Which pressure gives the wanted mean nearest-neighbour distance for TaNb2N3 (C2/m)

I want the pressure at which the mean nearest-neighbour distance of TaNb2N3 (C2/m) reaches 2.1886 Å, within 0.0008 Å. I calculate it with revPBE in SIESTA. I can only run the calculation at 0, 2.5, 5 and 7.5 GPa.

At 0 GPa the result is 2.1941 Å. The value so far is too high. Since pressure usually brings the atoms closer together, I moved to 2.5 GPa, which gave 2.1887 Å. This is close enough to 2.1886 Å. The search ends after two runs.